**Screening crystals of four elements by maximum zone-centre phonon frequency without LO shift**

Among 14 crystals of four elements, we look for one with a maximum zone-centre phonon frequency without LO shift of 238.0 cm⁻¹ within 30.0 cm⁻¹. PBEsol calculations in the unnamed code handle one candidate after the other. Earlier calculations give the volume per atom of each candidate, listed below.

| candidate | volume per atom (Å³) |
|---|---|
| Ga2In2BiP3 (Cm) | 25.23 |
| HgPbTeS (P4/mmm) | 26.87 |
| CdAg2SnSe4 (I-42m) | 27.19 |
| Ti3NbAl2N2 (P3m1) | 13.13 |
| Mn2GaAgTe4 (I-42m) | 29.82 |
| TiAlCuRh (P4mm) | 13.64 |
| SrCaTi2O6 (Amm2) | 11.66 |
| Al3CuP2Te2 (P-4m2) | 23.44 |
| Mg4TiSiO8 (F-43m) | 9.99 |
| Li2La2Si3O10 (I4/mmm) | 10.27 |
| Zn5PbTe5Se (P3m1) | 29.20 |
| SiGePb2O8 (Cmm2) | 11.15 |
| SiSn2PbO8 (Cmmm) | 11.40 |
| TaAl2N3O (Immm) | 11.97 |

In earlier results, crystals of four elements whose volume per atom is larger mostly show a maximum zone-centre phonon frequency without LO shift that is lower. The choice of candidates relies on this.

The search begins with Zn5PbTe5Se, which gives 205.8 cm⁻¹. The result falls short of the target. We pick CdAg2SnSe4, with a smaller volume per atom of 27.19 Å³, and obtain 221.0 cm⁻¹. This crystal meets the target, and the search ends.